Search among crystals of three elements for a given maximum atomic spin moment

The task is to find, among 10 crystals of three elements, one with a maximum atomic spin moment of 1.9 μB within 0.1 μB. Candidates are calculated one by one with PBE+U in VASP 6.6.1.

The table gives the volume per atom of the candidates, known from earlier calculations.

```
candidate  structure  volume per atom (Å³)
MnCu5F8         R-3m                  13.3
FeNi2F9        P-3m1                  14.0
MnSn9O20        C2/m                  12.3
Mn7BiO12          Cm                  10.9
Ba4Co2O7        Cmce                  16.7
LiVF4         P2_1/c                  11.6
Gd4Ru7Ge6      Im-3m                  17.6
Mn2Au5O6       P-31m                  13.5
CdFe2F8         I422                  13.2
CoCu3F6       P2_1/c                  12.7
```

Earlier results for crystals of three elements show that those with a larger volume per atom mostly have a larger maximum atomic spin moment. This guides the choice among the candidates.

The first candidate is CoCu3F6, with a maximum atomic spin moment of 2.8 μB. The result is too high. A crystal with a smaller volume per atom follows, LiVF4 at 11.6 Å³, and gives 1.9 μB. Its result meets the target of 1.9 μB within the tolerance, and the search among the crystals ends.